I ask at which strain along [11-20] under uniaxial stress the volume per atom of CoPdO2 (R-3m) reaches 10.605 Å³, within 0.009 Å³, and answer this with PBE calculations in VASP 6.6.1. For this question I was limited to -1.2, 0, +1.2 and +2.4 %.

I start at 0 % and obtain 10.545 Å³. At this point my result was too low. It is known that stretching a crystal usually gives it more volume, so the next setting I chose was +2.4 %, and it yielded 10.670 Å³.

Drawing a straight line through the two most recent results, I place the target at about +1.2 %. The calculation at +1.2 %, the closest setting available, yields 10.607 Å³. This matches the target of 10.605 Å³ within the tolerance, so I stopped the search after three runs.